We want the biaxial strain in the (111) plane at which C (diamond) has a minimum optical phonon frequency of 1381.58 cm⁻¹. A deviation of up to 3.00 cm⁻¹ is acceptable. The calculations use non-SCC DFTB in DFTB+ 25.1. Only the settings -1, -0.5, +0.5 and +1 % are open to us.

First run: at +0.5 %, the result is 1338.06 cm⁻¹. Too low so far. We cannot yet tell which way to move. The second run, at +1 %, yields 1310.14 cm⁻¹.

Draw a straight line through the last two results. It meets the target near −0.28 %. We run the nearest setting, −0.5 %, and get 1373.65 cm⁻¹. The last step went the right way but not far enough. So the next run is at −1 %, further on. It gives 1381.44 cm⁻¹. The result is close enough to 1381.58 cm⁻¹. The search is complete after four runs.